Find the biaxial strain in the (0001) plane at which Zn2HgTe2Se (P3m1) has a minimum direct gap of 0.56 eV, within 0.01 eV. The runs use PBEsol0 in PySCF. Structures: relaxed with PBEsol before the calculations reported here. The available settings are limited to -3.6, -2.4, -1.2 and 0 %.

Start at 0 %: the result is 0.45 eV.
Since the first run sat at the end of the range and came out too low, the search can move in one direction only. Step: -1.2 %, giving 0.50 eV.
Drawing a straight line through the last two points puts the target near -2.6 %. We run the nearest setting, -2.4 %, and get 0.56 eV.
The result meets the target 0.56 eV within the tolerance, so no further run is needed.